Here we search 8 crystals of four elements for a basal-plane lattice thermal conductivity at 300 K of 27.81 W/(m K), allowing 3.00 W/(m K). The calculations use PBEsol in GPAW and treat one candidate at a time.

From earlier calculations, the transverse speed of sound of each candidate is already known. The values are listed below.

| candidate | transverse speed of sound (km/s) |
|---|---|
| AlInAsP (P3m1) | 2.810 |
| ZnAgPS4 (I-4) | 2.187 |
| LiBePS4 (I-4) | 2.981 |
| KLiZnTe2 (I-4m2) | 1.591 |
| GaB2SbAs2 (I-4m2) | 3.578 |
| AlB2AsP2 (I-4m2) | 5.071 |
| Al4Sb2AsP (I-42m) | 3.025 |
| ZnCdSeS (P3m1) | 2.051 |

Earlier results for crystals of four elements show that those with a higher transverse speed of sound mostly have a higher basal-plane lattice thermal conductivity at 300 K. We use this to guide the choice of candidates. The calculation for LiBePS4 comes first and gives 6.20 W/(m K). This is too low, so we turn to a crystal with a higher transverse speed of sound: GaB2SbAs2, whose transverse speed of sound is 3.578 km/s. It gives 66.35 W/(m K). From a linear estimate based on the last two runs, the target should lie at a transverse speed of sound near 3.195 km/s. The closest candidate left is Al4Sb2AsP, with 3.025 km/s. Its result is 31.32 W/(m K). At this point the search has found no crystal that fits. The wanted transverse speed of sound should lie between 2.981 km/s and 3.025 km/s, as the results and the guiding rule indicate, and no candidate left to try lies in that range. Across three runs, the closest value was 31.32 W/(m K), for Al4Sb2AsP.